# Adjusting the biaxial strain in the (001) plane to reach a required in-plane stress of AlBN2 (Cm)

At which biaxial strain in the (001) plane does the in-plane stress of AlBN2 (Cm) come to 2.7 GPa, within 0.5 GPa? This was determined from PW91 calculations in SIESTA. Apart from -1, -0.5, +0.5 and +1 %, no settings are accessible to the runs.

A first calculation was made at -1 %, giving -5.5 GPa. The value so far is too low. Since more stretching needs more tensile stress, the next run uses -0.5 %, which gives -2.7 GPa. A straight line through the last two runs reaches the target at about +0.46 %. The nearest available setting is +0.5 %, which gives 2.6 GPa. The result is close enough to the target of 2.7 GPa, and three runs were needed in total.